Which of the crystals of three elements has the wanted maximum zone-centre phonon frequency without LO shift

The task: among 12 crystals of three elements, find a crystal with a maximum zone-centre phonon frequency without LO shift of 383.15 cm⁻¹, within 20.00 cm⁻¹. UPET with PET-MAD-S 1.6 calculates one candidate after another. Each candidate comes with a known mean atomic mass, as listed below:

```
candidate          mean atomic mass (u)
TiNbAl2 (P3m1)                    48.68
Li4AuF5 (R-3m)                    31.97
TiNbSi2 (Pmmm)                    49.24
K6SiTe (Pmmm)                     48.78
CdHg3Se4 (P-43m)                 128.76
CuIr2W (P4/mmm)                  157.96
Li4BrN (R-3m)                     20.28
MoSiC2 (P6_3mc)                   37.01
Cd3PbS4 (R3m)                     84.08
Al4As3P (Cm)                      45.46
IrSnSe (P2_1/c)                  129.97
HfSiO4 (I4_1/amd)                 45.10
```

To choose among the candidates, the search uses what earlier results show for crystals of three elements, namely that a higher mean atomic mass mostly comes with a lower maximum zone-centre phonon frequency without LO shift.

We begin with Li4BrN and obtain 654.11 cm⁻¹. Too high, so we pick a crystal with a higher mean atomic mass, namely Cd3PbS4 at 84.08 u. It yields 297.83 cm⁻¹. Since the value is too low, we choose K6SiTe, with a lower mean atomic mass of 48.78 u. The calculation gives 157.94 cm⁻¹. K6SiTe does not follow the rule of thumb: its result lies further from the target, so more than the mean atomic mass matters. Since the value is too low, we choose Li4AuF5, with a lower mean atomic mass of 31.97 u. The calculation gives 593.42 cm⁻¹. The last two points, on a straight line, place the target near a mean atomic mass of 40.09 u. We choose MoSiC2, whose mean atomic mass of 37.01 u comes closest, and obtain 764.44 cm⁻¹. With MoSiC2, the result departs from the target despite the rule of thumb, so the mean atomic mass alone does not settle it. Since the value is too high, we choose TiNbAl2, with a higher mean atomic mass of 48.68 u. The calculation gives 375.32 cm⁻¹. With this result, the search has found the crystal it needs.